**Locating the pressure at which AlIn2Sb2As (P3m1) attains a given minimum optical phonon frequency**

Calculations with PBEsol in VASP are used to locate the pressure at which the minimum optical phonon frequency of AlIn2Sb2As (P3m1) reaches 21 cm⁻¹ to within 1 cm⁻¹. Runs are limited to 0, 2, 4 and 6 GPa, and no intermediate settings are available.

A first calculation is made at 6 GPa and gives 16 cm⁻¹. A value that is too low at the outermost setting leaves only one direction for the search. The next run therefore used 2 GPa, and the value obtained was 26 cm⁻¹. A linear estimate from the last two results places the target near 4.0 GPa. We therefore run at 4 GPa, the closest available setting, and obtain 21 cm⁻¹. This lies within the tolerance, and the search is complete after three runs in total.